### Search among crystals that contain magnesium for a given effective hole mass

Target: an effective hole mass of 0.343 mₑ, within 0.020 mₑ, among 8 crystals that contain magnesium. Candidates are run one by one with PBEsol+D3 in GPAW 26.7.0.

For each candidate, the band gap from earlier calculations is as follows.

\begin{tabular}{lr}
\hline
candidate & band gap (eV) \\
\hline
MgSe (rock salt) & 1.8 \\
MgSe (wurtzite) & 2.6 \\
MgF2 (rutile) & 7.0 \\
Mg3ZnSe4 (P-43m) & 2.2 \\
MgS (rock salt) & 2.8 \\
MgO (rock salt) & 4.8 \\
Li4Mg4Bi3As (P-43m) & 0.6 \\
Li4Mg4BiAs3 (P-43m) & 0.6 \\
\hline
\end{tabular}

Among crystals that contain magnesium, a larger band gap has mostly gone with a larger effective hole mass in earlier results, and the choice follows this.

The search starts with Li4Mg4BiAs3, which gives 0.226 mₑ. Below the target. A larger band gap is tried with MgSe (rock salt) (1.8 eV), which gives 0.348 mₑ. This is the crystal that was sought, and the search ends.